The search covers 8 crystals that contain boron. The target is a Young's modulus of 179.54 GPa with a tolerance of 6.00 GPa, and each candidate is calculated singly with rVV10 in the unnamed plane-wave code. The formation energy of every candidate is known from earlier calculations. The following table collects these values.

```
candidate	formation energy (eV/atom)
BN (P-6m2)	-1.3237
BP (zinc blende)	-0.4257
B3P2N (Cmcm)	-0.3360
InBPN (P-6m2)	0.3726
B3AsN2 (P6_3/mmc)	0.4283
BP (P6_3/mmc)	-0.0730
GaBP2 (P-6m2)	0.4312
B6AsN5 (R32)	-0.6854
```

Earlier work on crystals that contain boron links the formation energy to the Young's modulus inversely. Where the formation energy is higher, the Young's modulus mostly falls. This guides the selection.

The calculation begins with BP (P6_3/mmc) and yields 113.66 GPa.

The result is below the target. Moving to a lower formation energy leads to BP (zinc blende), whose formation energy is -0.4257 eV/atom. The calculation gives 362.63 GPa.

A straight line through the last two results puts the target at a formation energy of about -0.1663 eV/atom. Of the remaining candidates, B3P2N comes nearest, with -0.3360 eV/atom. It gives 132.56 GPa.

The search ends without a match. The results so far and the rule that guided the search put the formation energy of the wanted crystal between -0.4257 eV/atom and -0.3360 eV/atom. None of the untried candidates falls in that range. The closest result was that of B3P2N, at 132.56 GPa.